Pressure required for a given volume per atom in AlCoO3 (R-3)

The pressure at which AlCoO3 (R-3) attains a volume per atom of 8.22 Å³, within 0.01 Å³, is sought through calculations with PBEsol in VASP 6.6.1. Values exist only at 0, 3, 6 and 9 GPa, with no intermediate settings.

Run one, at 6 GPa, gives 8.31 Å³. It is known that pressure lowers the volume per atom. As the value obtained so far is too high, 9 GPa is chosen next and yields 8.22 Å³. The search ends at 9 GPa, where the value of 8.22 Å³ meets the target.